The task is to find the biaxial strain in the (111) plane at which SrTiO3 (cubic perovskite) has a mean nearest-neighbour distance of 2.1197 Å, within 0.0010 Å, using PBEsol calculations in VASP. Runs are possible at -0.75, 0, +0.75 and +1.5 %, and at no other settings.

The search opens at 0 %, with a result of 2.1093 Å. It is well established that stretching a crystal usually moves its atoms apart. Given that the current value is too low, +1.5 % is the natural next choice, and it yields 2.1195 Å. This lands close enough to the target of 2.1197 Å, and the search stops there.